# The pressure at which Si2Bi2O (I4/mmm) reaches a given volume per atom

We seek the pressure at which Si2Bi2O (I4/mmm) has a volume per atom of 28.80 Å³, to within 0.09 Å³, and determine it with PET-MAD-S 1.6 calculations in UPET 0.3.1. Only a discrete set of settings can be examined here, namely 0, 1, 2 and 3 GPa.

At 0 GPa, the starting point, the result is 30.52 Å³. The value so far is too high. Since pressure lowers the volume per atom, the next setting lies on the side that corrects this, and it is 1 GPa. It gives 29.88 Å³. A linear estimate from the last two runs places the target near 2.7 GPa. We take the nearest available setting, 3 GPa, and obtain 28.79 Å³. That is within the tolerance, and the search stops here.

The following table summarizes the runs just described, listed in the order in which they were made.

| pressure (GPa) | volume per atom (Å³) |
|---|---|
| 0 | 30.52 |
| 1 | 29.88 |
| 3 | 28.79 |